Searching among films with (10-10) faces for a target ionisation energy

The search covers 8 films with (10-10) faces, looking for an ionisation energy of 3.84 eV within 0.04 eV. I calculated the ionisation energy for one candidate at a time, with PBE0@PBE in GPAW. The crystal structures themselves had been relaxed beforehand with a different method, r2SCAN.

Here is the band gap of each candidate, taken from earlier calculations:

\begin{tabular}{lrrr}
\hline
candidate & crystal structure & film & band gap (eV) \\
\hline
CdTe(10-10) & wurtzite & 15.9 Å & 2.46 \\
SiC(10-10) & P6\_3mc & 8.0 Å, H-capped & 4.43 \\
ZrSiC2(10-10) & P6\_3mc & 14.2 Å & 1.34 \\
CsCaBr3(10-10) & P6\_3/mmc & 6.7 Å & 6.63 \\
Mg4PBr5(10-10) & P-62m & 20.4 Å & 3.77 \\
CsCdBr3(10-10) & P6\_3/mmc & 13.2 Å & 4.95 \\
Mg3Zn2CdTe6(10-10) & P31m & 20.1 Å & 3.15 \\
AlN(10-10) & P6\_3/mmc & 11.4 Å & 3.77 \\
\hline
\end{tabular}

Earlier results for films with (10-10) faces show that those with a larger band gap mostly have a higher ionisation energy. That gives a sensible way to choose which candidate to try. The first candidate is Mg4PBr5(10-10), and its ionisation energy comes out at 6.49 eV. That is too high, so the next candidate should have a smaller band gap: ZrSiC2(10-10), with a band gap of 1.34 eV. It gives 3.85 eV. ZrSiC2(10-10) meets the target with 3.85 eV, after two runs.